Screening crystals of space group I-4m2 for a prescribed electron mean free path at 300 K

A crystal with an electron mean free path at 300 K of 29 nm within 1 nm is sought among 10 crystals of space group I-4m2. The calculations, performed one candidate at a time, employ PBEsol in the unnamed code.

For each candidate, the Drude plasma energy has been determined in earlier calculations. These values are collected below.

| candidate | Drude plasma energy (eV) |
|---|---|
| HfPtRuSi2 | 5.0 |
| BaMgIn3 | 3.9 |
| AlCuAu2 | 6.5 |
| SrZnCuGe2 | 4.8 |
| BaMgGa3 | 4.0 |
| Ti2Mo2CN | 3.4 |
| Cu2AgPt | 6.6 |
| HfPdRuSi2 | 4.9 |
| TiMoC | 3.1 |
| Cu2AgIr | 3.0 |

As earlier results for crystals of space group I-4m2 show, candidates whose Drude plasma energy is higher usually have an electron mean free path at 300 K that is longer as well. The search is steered by this trend.

For the first candidate, TiMoC, the calculation yields 4 nm.

The result being too low, the search proceeds to Cu2AgPt, whose Drude plasma energy of 6.6 eV is higher. It returns 29 nm.

Its result meets the target of 29 nm, so this is the crystal that was looked for.